The question was at which pressure the density of GePb5C4 (R3m) reached 9.837 g/cm³, within 0.030 g/cm³. We answered it with LDA calculations in VASP 6.6.1. The available settings were 0, 1.5, 3 and 6 GPa. No others could be used.

A first run at 0 GPa came out at 9.503 g/cm³.

We had a value that was too low. The physics was clear: pressure raises the density. So 1.5 GPa came next. Its result was 9.673 g/cm³.

A straight line through the last two runs reached the target at about 2.9 GPa. The nearest available setting was 3 GPa. It gave 9.832 g/cm³.

The result was close enough to the target of 9.837 g/cm³. The search ended after three runs.